We look for a crystal with a density of 4.968 g/cm³, allowing 0.070 g/cm³. There are 11 candidates, all crystals of space group I4/mcm. The calculations use rigid-ion Morse in LAMMPS 22 Jul 2025, one candidate at a time. The table below gives the known mean atomic mass of each candidate.

```
candidate  mean atomic mass (u)
Ba3TiO5                    60.0
CaSnO3                     41.4
BaSnO3                     60.8
Sr3TiO5                    43.4
ZnSnO3                     46.4
BaZrO3                     55.3
MgSnO3                     38.2
Ba3SnO5                    67.9
SrSnO3                     50.9
ScAlO3                     24.0
MgGeO3                     29.0
```

We choose by mean atomic mass. For crystals of space group I4/mcm, a higher mean atomic mass has mostly gone with a higher density.

First candidate: Ba3TiO5. Result: 5.533 g/cm³. The result is above the target. We pick a crystal with a lower mean atomic mass. This is BaZrO3, at 55.3 u. It gives 6.215 g/cm³. The result for BaZrO3 moved away from the target. This goes against the rule of thumb. So the mean atomic mass is not all that counts. The search goes on. Since the result exceeds the target, we turn to a lower mean atomic mass and take MgSnO3, with 38.2 u, which gives 5.315 g/cm³. A straight line through the last two results puts the target at a mean atomic mass of about 31.6 u. Of those left, MgGeO3 comes nearest, with 29.0 u. It gives 4.928 g/cm³. The result meets 4.968 g/cm³. This is the crystal we sought, found after four runs.